This section finds, by PBE calculations in VASP, the biaxial strain in the (001) plane at which the volume per atom of ZrHfTi2Si4 (Pm) comes within 0.020 Å³ of 16.368 Å³. Calculations are available only at -1, -0.5, 0, +0.5 and +1 %.

The search begins at 0 % with a result of 16.266 Å³. The result is too low. The next setting, +1 %, was taken on the side indicated by the fact that stretching a crystal usually gives it more volume. It gave 16.455 Å³. The straight line through the previous two results meets the target at roughly +0.54 %, so the next run is at +0.5 %, the closest setting available. It gives 16.360 Å³. This meets the target within the tolerance. No further runs were made.